In this part we want to find which of 11 crystals that contain zinc has a mean nearest-neighbour distance of 2.38 Å, within 0.02 Å. The mean nearest-neighbour distance is calculated for one candidate at a time with PBE in Quantum ESPRESSO.

To guide the search, the table shows the known mean atomic mass of each candidate.

```
candidate       structure  mean atomic mass (u)
SrCaZn5Ni5           Cmm2                    62
Mn2ZnAl4Ni           Pmmm                    43
Zr3ZnN               Cmcm                    71
Zn3Al2GaTl3O12         Cm                    54
ZnFeNiAu             Pmm2                    94
ZnPt               P4/mmm                   130
ZnFe3C              Pm-3m                    49
Zn4SiSnO8           F-43m                    38
ZnCdGeS4             Imma                    54
Zn5Hg3O8               Pm                    66
Mg5ZnO6              P2/m                    24
```

For crystals that contain zinc, a higher mean atomic mass usually goes along with a larger mean nearest-neighbour distance, based on earlier results. This helped us choose the next candidate.

1. We started with ZnPt, which gives 2.69 Å.
2. The result is too high. ZnFeNiAu, with a mean atomic mass of 94 u, is a candidate with a lower mean atomic mass, and it gives 2.60 Å.
3. This is higher than we want, so we went to Zr3ZnN, whose mean atomic mass of 71 u is lower. We get 2.38 Å.

So this is the crystal we were looking for.